One candidate at a time, SevenNet-0 calculations in SevenNet 0.13.0 give the maximum zone-centre phonon frequency without LO shift of 11 crystals that contain silicon, until one reaches 778.0 cm⁻¹ within 20.0 cm⁻¹. Earlier calculations provide the mean nearest-neighbour distances below for the candidates.

| candidate | mean nearest-neighbour distance (Å) |
|---|---|
| TaSiC2 (P6_3mc) | 1.934 |
| ZrSi3Ge4 (P3m1) | 2.438 |
| Si9C (I-4) | 2.152 |
| Zr2TiSiO8 (I-4) | 1.829 |
| MgCu2SiSe2S2 (Fmm2) | 2.281 |
| SiGe2SnO8 (Cmmm) | 1.878 |
| MgZnSi2O6 (R3) | 1.827 |
| HfSi2SnO8 (I-4) | 1.746 |
| Co2PdSi6 (I4/mmm) | 2.336 |
| Zn4SiGeO8 (I-4) | 1.793 |
| SiC (R-3m) | 1.729 |

Earlier results for crystals that contain silicon show that those with a larger mean nearest-neighbour distance mostly have a lower maximum zone-centre phonon frequency without LO shift, which guides the choice. Si9C comes first and gives 582.0 cm⁻¹. Since the value falls short of the target, TaSiC2 follows, with a smaller mean nearest-neighbour distance (1.934 Å) and a result of 791.9 cm⁻¹. With the target of 778.0 cm⁻¹ met within tolerance, this crystal ends the search. In total, two runs were made.